Which of 12 crystals of four elements has a minimum direct gap of 2.77 eV, within 0.10 eV? To answer this, we calculated the minimum direct gap of the candidates one at a time, with r2SCAN+rVV10 in VASP 6.6.1. Structural relaxation had already been carried out with r2SCAN before these values were calculated.

Below, each candidate appears with its mean atomic mass, which was available from the outset.

| candidate | structure | mean atomic mass (u) |
|---|---|---|
| ZrHfSn2S8 | C2/m | 63.6 |
| Al2In4Sb3As3 | C2 | 91.9 |
| La2Al3BiO9 | P-3m1 | 47.4 |
| MgCdMo2O8 | P2 | 38.1 |
| Sc2Al2InN5 | Immm | 32.9 |
| Ti2NiPtGe2 | P-4m2 | 82.5 |
| KScSn2O6 | Amm2 | 41.7 |
| Sr2HfTiO6 | Pmm2 | 49.8 |
| K4ZnHgCl8 | Pm | 50.4 |
| Ba3Ti2SnO9 | Cmmm | 51.4 |
| AlInAsP | Pmn2_1 | 61.9 |
| HfTiGeO6 | Imm2 | 43.9 |

Among crystals of four elements, a higher mean atomic mass has generally gone together with a smaller minimum direct gap in earlier results, so the search was steered accordingly. For K4ZnHgCl8, the first candidate, the minimum direct gap turned out to be 3.51 eV. That was higher than wanted, so the search continued with AlInAsP, which has a higher mean atomic mass at 61.9 u. Its result was 1.74 eV. Drawing a straight line through the two most recent results points to a mean atomic mass of roughly 55.2 u. Among the candidates left, Ba3Ti2SnO9 lies closest, at 51.4 u, and its calculation returned 2.76 eV. The calculation for Ba3Ti2SnO9 gave 2.76 eV, which satisfies the target of 2.77 eV. In total the search took three runs.